In this part I wanted to find out at which biaxial strain in the (001) plane the maximum zone-centre phonon frequency without LO shift of InN (zinc blende) reaches 476.09 cm⁻¹, within 2.00 cm⁻¹. To answer this I ran calculations with PBEsol in GPAW 26.7.0. The settings available to me were -2.4, -1.6, -0.8 and 0 %, and no others.

My first run, at 0 %, gave 455.90 cm⁻¹. The starting setting was already at the limit of the range, and the value was too low, so only one direction was left to search. The run with -1.6 % gave 475.93 cm⁻¹. The result is within the tolerance, which ended the search after two runs.